At which share of Al replaced by Sc does the lattice parameter a of InAlN2 (P3m1) reach 3.31 Å, within 0.01 Å? We answer this with PBEsol calculations in VASP 6.6.1. We can run the calculations only at 0, 33.3, 66.7 and 100 %.

We start at 66.7 % and get 3.46 Å. The value is too high. With only one run we cannot tell the direction, so a second run at 100 % follows and gives 3.54 Å.

From the last two runs, a linear estimate gives about 4 %. The nearest setting we can use is 0 %, and it gives 3.31 Å. This lies within the tolerance, so the search stops here after three runs.